The search covers 12 crystals of space group Amm2. The goal is an effective hole mass of 0.354 mₑ, within 0.060 mₑ. Each candidate is calculated in turn with PBEsol in the unnamed code.

The candidates and their band gaps from earlier calculations are listed in the table.

\begin{tabular}{lr}
\hline
candidate & band gap (eV) \\
\hline
Zr2TiPb3O9 & 2.6 \\
Ba2Na3SrP3 & 1.0 \\
BaNa3Sr2P3 & 1.2 \\
YBi3Se2O4 & 1.5 \\
Li12Au4SO11 & 1.5 \\
KScTi2O6 & 2.5 \\
KLaHf2O6 & 3.5 \\
KScZr2O6 & 3.5 \\
KScHf2O6 & 3.5 \\
Cs2PtI3Cl & 1.5 \\
ZrTiAl4O10 & 3.2 \\
ScNbPb2O6 & 2.7 \\
\hline
\end{tabular}

Among crystals of space group Amm2, those with a larger band gap mostly have a larger effective hole mass. Earlier results show this. The search uses it.

1. ZrTiAl4O10 goes first and gives 1.090 mₑ.
2. This is above the target. A candidate with a smaller band gap is needed, and KScTi2O6 (2.5 eV) is chosen. It gives 1.622 mₑ.
3. The result for KScTi2O6 moved away from the target, against the rule of thumb. So the band gap is not all that counts. The search goes on. With the result above the target, Ba2Na3SrP3 is calculated next, as its band gap of 1.0 eV is smaller. This yields 0.316 mₑ.

This crystal meets the target of 0.354 mₑ. The search stops here.